Task: find the share of Ni replaced by Pd that brings the mean nearest-neighbour distance of Ni4Ir4Si5Ge3 (Pm) to 2.4171 Å (tolerance 0.0040 Å). Method: PET-OMat-S, program: UPET. Admissible settings: 0, 25, 50, 75 and 100 %. No intermediate values can be computed.

First run: 25 %, result 2.3961 Å. Since the value is below the target and one run gives no direction, the next run is at 50 %. The result is 2.4194 Å. The result lies within the tolerance, and the search stops here, after two runs. Interpolation places exactly 2.4171 Å at roughly 47.5 %.